From 12 crystals of two elements, a crystal is to be identified whose Debye temperature is 427 K, within 20 K. The Debye temperature is obtained one candidate at a time from WC calculations in Quantum ESPRESSO. The following table gives the mean atomic mass of all candidates, as known beforehand.

```
candidate	structure	mean atomic mass (u)
ZnIn2	fluorite	98.34
NbC	rock salt	52.46
LaMg	CsCl type	81.61
HgTe	zinc blende	164.09
TaC	rock salt	96.48
PbSe	rock salt	143.09
YP	rock salt	59.94
LaS	rock salt	85.48
Al3Rh	Cu3Au type	45.96
ZnSe	zinc blende	72.18
ScN	rock salt	29.48
Al2Co	antifluorite	37.63
```

The choice is guided by earlier results for crystals of two elements: where the mean atomic mass is higher, the Debye temperature mostly takes a smaller value. The search begins with LaMg. Its Debye temperature is calculated to be 231 K. The result lies below the target. The next choice is therefore Al3Rh, whose mean atomic mass of 45.96 u is lower. Its result is 416 K. The search is thus complete: this crystal meets the requirement within the tolerance.